### Search over share of W replaced by Mo for a target band gap of WS2 (single layer)

Target: a band gap of 1.679 eV for WS2 (single layer), within 0.005 eV. Parameter: share of W replaced by Mo. Method: PBE in VASP. Permitted settings for the runs: 0, 25, 50, 75 and 100 %.

Run 1 at 0 % gives 1.816 eV.

The first run used a setting at one end of the range, and its result was too high. Only settings on one side of it remain, so 50 % is run next. It gives 1.712 eV.

A linear estimate from the last two points puts the target near 66 %. The run at 75 %, the closest available setting, gives 1.690 eV.

The result moved toward the target without reaching it, so the setting is taken further to 100 %, giving 1.677 eV.

The result is within the tolerance, so no further runs are needed. Total: four runs.

Interpolated between the calculated settings, the point at which the value equals 1.679 eV lies at about 96.2 %.

For reference, the runs are tabulated below in the order in which they were carried out.

```
share replaced (%)  band gap (eV)
0                           1.816
50                          1.712
75                          1.690
100                         1.677
```